Search over share of As replaced by P for a target mean nearest-neighbour distance in Al5GaAs6 (Pmm2)

Calculations with PBE in VASP were used to establish at which share of As replaced by P the mean nearest-neighbour distance of Al5GaAs6 (Pmm2) comes to 2.4470 Å, with a tolerance of 0.0050 Å. Only the settings 0, 16.7, 50, 83.3 and 100 % can be used for the runs.

An initial calculation at 100 % resulted in 2.3829 Å. A value that was too low was obtained with the first run, which used an extreme setting. Settings on one side only are left to be tried. 50 % was run next and yielded 2.4170 Å. From a straight line through the last two points, the target is expected at approximately 6 %, so the nearest available setting, 0 %, was used next, giving 2.4821 Å. A linear estimate from the last two results places the target near 27 %. The closest available setting is 16.7 %, which gave 2.4501 Å. This lies within the tolerance, and the search was completed.

The runs are summarised below in chronological order.

```
share replaced (%)  mean nearest-neighbour distance (Å)
100                                              2.3829
50                                               2.4170
0                                                2.4821
16.7                                             2.4501
```